## The Debye temperature of crystals of space group R3m that contain arsenic and the search for a set value

Goal: a Debye temperature of 376.6 K, within 10.0 K. Candidates: 11 crystals of space group R3m that contain arsenic. Method: PBE+D3(BJ) in CP2K, one candidate per run. Each candidate has a known mean atomic mass, as follows:

| candidate | mean atomic mass (u) |
|---|---|
| Ga2In2Bi3As | 133.87 |
| Cd2AsCl | 83.80 |
| Ga2In2Sb3As | 101.16 |
| GaInSbAs | 95.31 |
| InBSbAs | 80.58 |
| Al4AsP3 | 34.47 |
| AlBSbAs | 58.62 |
| Al5As3P2 | 42.16 |
| Al2AsP | 39.96 |
| GaBSbAs | 69.30 |
| AlGaSbAs | 73.35 |

In crystals of space group R3m that contain arsenic, mean atomic mass and Debye temperature mostly move in opposite directions: a higher mean atomic mass goes with a lower Debye temperature. Earlier results show this, and we use it here.

The first candidate is Al5As3P2. Its Debye temperature comes out at 439.8 K.

Since the result is too high, we choose a crystal with a higher mean atomic mass. This is AlBSbAs, at 58.62 u. Its result is 413.0 K.

From a straight line through the two most recent points, a mean atomic mass of about 80.98 u is expected to meet the target. Among those left, InBSbAs (80.58 u) is nearest, and its result is 306.3 K.

A straight line through the last two results reaches the target at a mean atomic mass near 66.11 u. The closest candidate still left is GaBSbAs (69.30 u), which gives 380.3 K.

So GaBSbAs is the answer. Its value of 380.3 K meets the target of 376.6 K.